Search over shear strain between [0001] and [11-20] for a given band gap in CdSe (wurtzite)

At which shear strain between [0001] and [11-20] does the band gap of CdSe (wurtzite) reach 0.35 eV, within 0.01 eV? This is answered with rev-vdW-DF2 calculations in VASP. Before these calculations, all structures were relaxed with HSE06. Calculations can be carried out only at the following settings: 0, +2.25, +4.5 and +6.75 %.

A first run at +2.25 % yields 0.42 eV. A second run at 0 % is needed, as the value is too high and one point does not show the direction. It gives 0.44 eV.

A run on the other side, at +6.75 %, follows because the last step led away from the target. It gives 0.35 eV. The search is complete, since this value is within the tolerance.

For reference, the complete set of runs is collected here in the order they were made.

```
strain (%)	band gap (eV)
2.25	0.42
0	0.44
6.75	0.35
```